The target is a minimum direct gap of 1.547 eV, within 0.070 eV. The candidates are 8 single layers. Each is calculated in turn with r2SCAN+D3(BJ)-ATM in the unnamed code.

Each candidate's mean nearest-neighbour distance was calculated before. The values are listed here.

```
candidate,mean nearest-neighbour distance (Å)
GaInTeS,2.587
ZrS3,2.337
YSbTe2Se,2.931
Li3AlGa2S6,2.319
CdMoTeO6,1.860
CaBiS2F,2.495
PtTeSe,2.590
MoSeS,2.440
```

Earlier results for single layers show a pattern. Those with a larger mean nearest-neighbour distance mostly have a smaller minimum direct gap. This guides the choice. First candidate: CdMoTeO6, with a minimum direct gap of 3.715 eV. Too high. The next candidate needs a larger mean nearest-neighbour distance. We take GaInTeS, at 2.587 Å. The result is 2.087 eV. Draw a straight line through the last two points. It meets the target near a mean nearest-neighbour distance of 2.828 Å. YSbTe2Se is closest, at 2.931 Å, and yields 1.410 eV. The result lies below the target. So we move to a smaller mean nearest-neighbour distance. PtTeSe, with 2.590 Å, gives 1.526 eV. This crystal is the one we were looking for. The search ends.